We seek the biaxial strain in the (0001) plane that brings the density of states near the Fermi level of CsTiBr3 (P6_3/mmc) to 0.492 states/eV per atom, within 0.004 states/eV per atom, using PBEsol calculations in VASP. Given: calculations can be carried out at 0, +1, +2 and +3 % and at no intermediate or further setting.

Starting at 0 %: 0.575 states/eV per atom. Since the first run already sat at an end of the range and came out too high, every remaining candidate lies on one side of it. Next: +2 %. Result: 0.515 states/eV per atom. The last two runs, joined by a straight line, put the target near +2.8 %. Run at +3 %, the closest available: 0.491 states/eV per atom. The result lies within the tolerance around the target 0.492 states/eV per atom. The search stops after three runs.

All runs described above are listed below in the order in which they were made.

| strain (%) | DOS within 0.2 eV of the Fermi level (states/eV per atom) |
|---|---|
| 0 | 0.575 |
| 2 | 0.515 |
| 3 | 0.491 |